**How the biaxial strain in the (110) plane can be chosen to give MnNi (CsCl type) a required density**

The task is to find the biaxial strain in the (110) plane at which MnNi (CsCl type) has a density of 7.539 g/cm³, allowing a deviation of 0.020 g/cm³. To do so, we perform calculations with PET-OMat-S in UPET 0.3.1. Only the settings -1.2, 0, +1.2 and +2.4 % are available for the calculations.

Our starting point is 0 %, which gives 7.637 g/cm³. Our result is too high, and we use what is known to decide the next step. As stretching a crystal usually lowers its density, the appropriate setting is +1.2 %. With it we obtain 7.530 g/cm³. Since this value is close enough to the target of 7.539 g/cm³, the search is complete. It took two runs. Interpolation between the runs places the exact value of 7.539 g/cm³ at about +1.10 %.